Sought: a crystal among 8 single layers whose electron affinity is 6.755 eV, within 0.060 eV. The electron affinity is obtained with PBE in PySCF 2.15.1, for one candidate at a time. Values of the band gap from earlier calculations are given below for all candidates.

| candidate | band gap (eV) |
|---|---|
| CdSnCl4 | 3.0 |
| BiBr3 | 2.9 |
| BiI3 | 2.6 |
| BiCl3 | 3.3 |
| FeCl3 | 0.6 |
| PbPS3 | 2.0 |
| Bi2S3 | 1.1 |
| In8TeSe4S3 | 1.5 |

For single layers, earlier results indicate that the electron affinity mostly falls as the band gap rises. Candidates were therefore chosen on this basis.

1. The first candidate is PbPS3, and its electron affinity comes out as 4.283 eV.
2. The last value lies below the target. Moving to a smaller band gap, FeCl3 (0.6 eV) is calculated, and 6.751 eV is obtained.

The target of 6.755 eV is matched within the tolerance by this crystal, and the search was closed after two runs.